Calculations with PBEsol in VASP are used to find out at which shear strain between [001] and [100] the mean nearest-neighbour distance of BaCu2S2 (I4/mmm) equals 2.5229 Å, within 0.0020 Å. Only the following settings are available for runs: 0, +1.8, +3.6 and +5.4 %.

A first calculation at 0 % yields 2.5346 Å.

The result at the extreme setting exceeds the target, which leaves settings on a single side. Of these, +3.6 % is the next to run, and it returns 2.5138 Å.

If the value changes linearly, the target lies at about +2.0 %. So we take +1.8 %, the nearest setting, and find 2.5243 Å.

Since this is within the tolerance, the search is finished after three runs.